### A target density among crystals that contain gallium

This section seeks, among 11 crystals that contain gallium, one whose density is 3.911 g/cm³ within 0.200 g/cm³. Each candidate is calculated in turn with PBEsol in the unnamed plane-wave code. For all candidates, the known mean atomic mass is given in the following table.

| candidate | structure | mean atomic mass (u) |
|---|---|---|
| Ga8Pb3 | Immm | 107.2 |
| Ga2Cu3Ag | P3m1 | 73.0 |
| AlGa4SbAs4 | Cm | 72.7 |
| GaAg2BTe3Se | P1 | 94.8 |
| Ga3In2N5 | R3m | 50.9 |
| GaFe6Sn | P-6m2 | 65.4 |
| AlGa3As2P2 | R3m | 56.0 |
| GaInAs2 | Pmm2 | 83.6 |
| GaIn3AsP3 | Pm | 72.8 |
| Al4GaAs5 | R3m | 55.2 |
| Ga3B2P5 | R3m | 38.6 |

Among crystals that contain gallium, a higher mean atomic mass has mostly gone with a higher density in earlier results, and the choice of candidates follows this.

Starting with GaAg2BTe3Se, the calculation gives 6.240 g/cm³.

With the value too high, AlGa4SbAs4 follows, having a lower mean atomic mass of 72.7 u. It gives 5.072 g/cm³.

Linear estimation from the last two results gives a mean atomic mass of about 50.7 u. Of the remaining crystals, Ga3In2N5, at 50.9 u, lies nearest, and it yields 6.509 g/cm³.

Contrary to expectation, the value for Ga3In2N5 moves away from the target. Clearly mean atomic mass is not the only factor, and the search continues. Next comes Ga3B2P5, chosen for its lower mean atomic mass of 38.6 u because the last result was too high, and it yields 3.873 g/cm³.

Here the tolerance is met, and this crystal is the one that was looked for.